Calculations with MACE-MPA-0 in MACE 0.3.16 are used to identify which of 9 crystals of the NiAs type has an elastic constant C12 of 34.1 GPa, to within 5.0 GPa. They are done one candidate at a time. Earlier calculations give the volume per atom for each candidate, as shown below.

\begin{tabular}{lr}
\hline
candidate & volume per atom (Å³) \\
\hline
PtBi & 23.6 \\
NbCu & 16.8 \\
MgTe & 26.6 \\
NiSb & 17.7 \\
ZrC & 13.0 \\
NiSe & 15.6 \\
AlAs & 18.6 \\
CoRu & 12.5 \\
TiAl & 16.4 \\
\hline
\end{tabular}

Earlier results for crystals of the NiAs type show that those with a larger volume per atom mostly have a lower elastic constant C12. This guides the choice of the next candidate.

For PtBi, taken first, the result is 91.5 GPa. The value is above the target, which points to a larger volume per atom. Accordingly, MgTe (volume per atom 26.6 Å³) is calculated and gives 34.8 GPa. After two runs, MgTe is found to have 34.8 GPa, which meets the target of 34.1 GPa.